## Finding the strain along [001] under uniaxial stress that gives SiO2 (P4_2/mnm) a chosen minimum optical phonon frequency

Using r2SCAN+D4 in the unnamed code, we search for the strain along [001] under uniaxial stress at which the minimum optical phonon frequency of SiO2 (P4_2/mnm) comes to 227 cm⁻¹, allowing a deviation of 1 cm⁻¹. The calculations cover only the settings -1, 0, +1 and +2 %.

The search opens with a run at +1 %. It yields 234 cm⁻¹. The result lies above the target. Since a single run does not show the direction, we try +2 % next and obtain 238 cm⁻¹. From a linear estimate through the last two points, the target lies at about −0.8 %. At −1 %, the closest available setting, the calculation gives 227 cm⁻¹. The result is close enough to the target of 227 cm⁻¹, so no further run is needed.